Calculations with PBE in VASP are used to identify the strain along [0001] under uniaxial stress that brings the density of Sc2GaInO6 (P-3m1) to 4.850 g/cm³, within 0.005 g/cm³. Calculations can be performed only at the following settings: -1.5, -0.75, 0, +0.75 and +1.5 %.

The first run, at 0 %, gives 4.873 g/cm³. The result so far is too high. The relation that stretching a crystal usually lowers its density determines the side on which the search continues, and the calculation at +0.75 % yields 4.850 g/cm³. This value lies within the tolerance, and the search concludes.